Calculations at the r2SCAN level in VASP 6.6.1 were used to locate the biaxial strain in the (100) plane at which Ta2NbPN2 (Pm) attains a density of 10.766 g/cm³, to within 0.020 g/cm³. Runs can be carried out only at -3, -2, -1 and 0 %, with no intermediate settings.

The first run, at 0 %, gives 10.632 g/cm³.

With the current value too low, the choice of the next setting follows from the fact that stretching a crystal usually lowers its density. Accordingly, -1 % is calculated next and yields 10.752 g/cm³.

With this result inside the tolerance, the search stops, having taken two runs in total.